The target is a formation energy of -0.9105 eV/atom, with a tolerance of 0.0100 eV/atom. There are 8 crystals of space group I-43m to choose from. We calculate them one at a time, with PBEsol in GPAW 26.7.0.

We already know the volume per atom for every candidate from earlier calculations. Here they are.

```
candidate  volume per atom (Å³)
Na3PSe4                  23.711
K3SbS4                   27.989
Na3AsSe4                 24.235
Na3PS4                   20.712
K3SbTe4                  36.765
Na3BiSe4                 25.681
VTl3Se4                  27.908
Na3SbSe4                 25.343
```

For crystals of space group I-43m, a larger volume per atom mostly goes with a higher formation energy. Earlier results show this. It helps us pick the next candidate.

The search starts at Na3BiSe4. There the formation energy is -0.6166 eV/atom.

The value lies above the target. The next candidate should have a smaller volume per atom. Na3PS4 has 20.712 Å³, and it gives -0.9102 eV/atom.

That is a match. The crystal meets the target of -0.9105 eV/atom, and the search ends after two runs.